The biaxial strain in the (0001) plane required for a target strain normal to the plane in ScInO3 (R-3)

To locate the biaxial strain in the (0001) plane that brings the strain normal to the plane of ScInO3 (R-3) to 0.4 % (tolerance 0.1 %), we carried out a series of PBEsol calculations with GPAW 26.7.0. Calculations are available only at the following settings: -1, -0.5, +0.5 and +1 %.

The first setting, −1 %, gives a value of 0.8 %. Because a crystal that is stretched in a plane usually gets thinner across it, a value that is too high indicates on which side the target lies. The next run was therefore made at −0.5 % and yielded 0.4 %. This lies within the tolerance of the target value, and the search therefore stops here.